### Determination of the uniaxial strain along z at which CdTe (zinc blende) attains a prescribed volume per atom

It is asked at which uniaxial strain along z the volume per atom of CdTe (zinc blende) reaches 35.94 Å³, within 0.05 Å³. The question is answered by calculations with r2SCAN in the unnamed code. The settings open to calculation are restricted to 0, +0.5, +1, +1.5, +2, +2.5 and +3 %.

A value of 36.31 Å³ results from the first run, at +3 %. The value obtained so far is too high. Since stretching a crystal usually gives it more volume, the next run is made at +1.5 %, which gives 35.78 Å³. A straight line through the last two runs reaches the target at about +1.95 %. The nearest available setting is +2 %, which gives 35.96 Å³. The tolerance is thereby met, and no further runs are needed.